At which pressure does the mean nearest-neighbour distance of Si3N4 (I-43d) reach 1.736 Å, within 0.002 Å? To answer this, calculations with PBE in Quantum ESPRESSO 7.5 are run at several settings. A run is possible at each of 0, 5, 10, 15 and 20 GPa, and these are the only settings we can use.

The first run, at 0 GPa, gives 1.757 Å.

The result up to this point is too high. It is known that pressure usually brings the atoms closer together, so the setting has to be shifted accordingly, and with 10 GPa the calculation gives 1.736 Å. The result is close enough to the target value of 1.736 Å to fall within the tolerance, and the search is complete after two runs.